The biaxial strain in the (001) plane is varied until the volume per atom of MgCuSb (half-Heusler), calculated with LDA in SIESTA, lies within 0.07 Å³ of 19.36 Å³. Calculations are available only at -1.5, 0, +1.5 and +3 %.

At 0 %, the first run gives 19.21 Å³.
So far the result is too low, and stretching a crystal usually gives it more volume. The search therefore continues with +1.5 %, giving 19.54 Å³.
No setting meets the target of 19.36 Å³. It lies between the results for 0 % and +1.5 %, and the closer of these is 0 % with 19.21 Å³. Linear interpolation places the target near +0.7 %.